### Which shear strain between [11-20] and [0001] brings the mean nearest-neighbour distance of AlW3C2 (P6_3/mmc) to its target value

Using PBEsol in VASP, we searched for the shear strain between [11-20] and [0001] that brings the mean nearest-neighbour distance of AlW3C2 (P6_3/mmc) to 2.218 Å, with a tolerance of 0.001 Å. The calculations could only be carried out at 0, +1.12, +2.25 and +3.38 %, so the answer has to be read from these settings.

We began at 0 % and obtained 2.229 Å. After the first run, made at an extreme of the range, came out too high, the direction of the search was fixed, and the following run at +2.25 % produced 2.218 Å. That is close enough to the target of 2.218 Å, and no further runs were needed.